Determination of the pressure at which AlN (wurtzite) attains a given volume per atom

Calculations with PBEsol in Quantum ESPRESSO are used to determine the pressure at which the volume per atom of AlN (wurtzite) equals 10.24 Å³, within 0.02 Å³. Only a limited set of settings is available for the calculations, namely 0, 2.5, 5 and 10 GPa.

The first run, at 0 GPa, gives 10.48 Å³.
The next setting is fixed by the observation that pressure lowers the volume per atom. As the present value is too high, the run is made at 2.5 GPa. It gives 10.35 Å³.
A straight line through the last two runs reaches the target at about 4.6 GPa. The nearest available setting is 5 GPa, which gives 10.23 Å³.
Since this lies within the tolerance, no further run is needed.

A summary of all runs is given in the following table, arranged in the order in which they were made.

```json
[
  {"pressure (GPa)": 0, "volume per atom (Å³)": 10.48},
  {"pressure (GPa)": 2.5, "volume per atom (Å³)": 10.35},
  {"pressure (GPa)": 5, "volume per atom (Å³)": 10.23}
]
```